Calculations with PET-OMat-S, performed in UPET 0.3.1, are used to determine the biaxial strain in the (001) plane at which W (bcc) attains an in-plane stress of 5.4 GPa, within 1.0 GPa. No settings other than -2, -1, +1 and +2 % are accessible to calculation.

Starting at +2 %, the calculation gives 9.9 GPa. At this stage the result was too high. It is known that more stretching needs more tensile stress. Accordingly, the search moved to -1 %, where the calculated value was -5.5 GPa. A straight line through the last two runs reaches the target at about +1.1 %. The nearest available setting, +1 %, gives 5.1 GPa. This satisfies the tolerance. In total the search comprised three runs.